# Screening crystals that contain magnesium for a chosen formation energy

The question in this part is which of 13 crystals that contain magnesium has a formation energy of −1.66 eV/atom, within 0.07 eV/atom, where the formation energy is calculated for one candidate at a time with PBE+D3(BJ) in SIESTA. From earlier calculations, the mean nearest-neighbour distance is available for every candidate, as shown in the following table.

| candidate | structure | mean nearest-neighbour distance (Å) |
|---|---|---|
| MgZnCd2Te4 | I-4 | 2.7230 |
| MgSnO3 | R32 | 2.0638 |
| MgZnGe2O6 | R3 | 1.9261 |
| MgZn2SnO4 | C2/m | 2.1415 |
| Mg2PCl | R3m | 2.4763 |
| MgZn2CdO4 | Pm | 2.0083 |
| MgCdSeS | P3m1 | 2.5057 |
| MgZnO2 | Ima2 | 1.9622 |
| MgZnHg2Te4 | I-4 | 2.7266 |
| Mg2Zn2Te3Se | Pm | 2.6038 |
| MgZn3Se4 | Pmm2 | 2.4886 |
| Mg6SiGeSn | Imm2 | 2.7603 |
| MgSiN2 | R3m | 1.7918 |

Previous results for crystals that contain magnesium reveal a tendency for a larger mean nearest-neighbour distance to accompany a higher formation energy, and the candidates were chosen with this in mind.

1. I started with MgZn3Se4, and its formation energy comes out as −0.72 eV/atom.
2. This is too high, so the next candidate should have a smaller mean nearest-neighbour distance: MgZn2CdO4, with a mean nearest-neighbour distance of 2.0083 Å, which gives −1.68 eV/atom.

This meets the target of −1.66 eV/atom within the tolerance, so the search ends with this crystal after two runs.